### Exercise: the band gap of AlBN2 (Pmc2_1) as a function of the strain along [100] under uniaxial stress

The task in this exercise is to find the strain along [100] under uniaxial stress that brings the band gap of AlBN2 (Pmc2_1) to 5.700 eV, to within 0.020 eV, using HSE06@PBE as implemented in GPAW 26.7.0. These values were computed on structures relaxed beforehand with PBEsol. Calculations are available only at the following settings: 0, +1, +2 and +3 %.

To start, we try 0 %, which gives 5.470 eV.

Our first choice was an extreme setting, and it produced a value that is too low. Only one side of the range is left to search. Running +2 % gives 5.694 eV. With this result inside the tolerance, the search ends after two runs.